A target minimum direct gap among crystals of three elements

The search covers 11 crystals of three elements and seeks a minimum direct gap of 0.91 eV, within 0.10 eV. Each step is one LDA calculation in the unnamed code.

The table lists the known mean atomic mass of each candidate.

```
candidate         structure  mean atomic mass (u)
AlInO3                  R3c                  38.0
AlBN2                  P3m1                  16.5
GaAlN2                   Cm                  31.2
La2I3F3                Amm2                  89.4
Al3As2P                P3m1                  43.6
BaTiO3     cubic perovskite                  46.6
HfSiC2               P6_3mc                  57.6
Ta3SbO10               Pmm2                  58.9
InCuO2             P6_3/mmc                  52.6
Al5As3P2                R3m                  42.2
NaNO3                  R-3c                  17.0
```

For crystals of three elements, a higher mean atomic mass has mostly gone with a smaller minimum direct gap in earlier results, and the choice follows this.

First candidate: NaNO3, with 3.37 eV.

To lower the result, the next crystal has a higher mean atomic mass: HfSiC2, 57.6 u, giving 0.95 eV.

This crystal meets the target 0.91 eV, and the search ends.